## Selecting from aluminium vacancies by defect formation energy

The task is to find, among 11 aluminium vacancies, one whose defect formation energy equals 5.15 eV within 0.20 eV. Calculations with PET-OMat-S+D3(BJ) in UPET are done one candidate at a time.

Each candidate's outward shift of the neighbours is available from earlier calculations. These values appear in the table that follows.

<table>
<tr><th>candidate</th><th>crystal structure</th><th>defect</th><th>mean outward shift of neighbours (Å)</th></tr>
<tr><td>AlGa3As3P</td><td>Pm</td><td>Al vacancy, cell of 31 atoms</td><td>−0.29</td></tr>
<tr><td>Al3In3Sb4As2</td><td>P3m1</td><td>Al vacancy (site 2 of 3), cell of 47 atoms</td><td>−0.25</td></tr>
<tr><td>YSc2Al3N6</td><td>Cm</td><td>Al vacancy (6-fold site), cell of 23 atoms</td><td>0.12</td></tr>
<tr><td>Al4GaInN6</td><td>Cm</td><td>Al vacancy (site 2 of 4), cell of 35 atoms</td><td>0.20</td></tr>
<tr><td>Al3In2SbAs4</td><td>R3m</td><td>Al vacancy (site 1 of 3), cell of 29 atoms</td><td>−0.26</td></tr>
<tr><td>Ti2AlCuO6</td><td>R3</td><td>Al vacancy, cell of 39 atoms</td><td>0.18</td></tr>
<tr><td>AlGaInP3</td><td>Cm</td><td>Al vacancy, cell of 35 atoms</td><td>−0.27</td></tr>
<tr><td>Al4Ga2As3P3</td><td>Pm</td><td>Al vacancy (site 2 of 4), cell of 23 atoms</td><td>−0.17</td></tr>
<tr><td>Al2InN3</td><td>Cmc2_1</td><td>Al vacancy (site 1 of 2), cell of 23 atoms</td><td>0.22</td></tr>
<tr><td>Al5AsP4</td><td>R3m</td><td>Al vacancy (site 3 of 5), cell of 29 atoms</td><td>−0.15</td></tr>
<tr><td>ScAl2InO6</td><td>R3</td><td>Al vacancy (site 1 of 2), cell of 39 atoms</td><td>0.22</td></tr>
</table>

We draw on earlier results for aluminium vacancies. In these, a larger outward shift of the neighbours usually comes with a higher defect formation energy. The search is guided accordingly.

The first candidate is the Al vacancy in Al4Ga2As3P3. Its defect formation energy comes out as 3.96 eV. The value is too low. A larger outward shift of the neighbours is called for, so the Al vacancy in Al5AsP4 comes next (−0.15 Å). The result is 5.11 eV. With this result the target is met. The search ends here.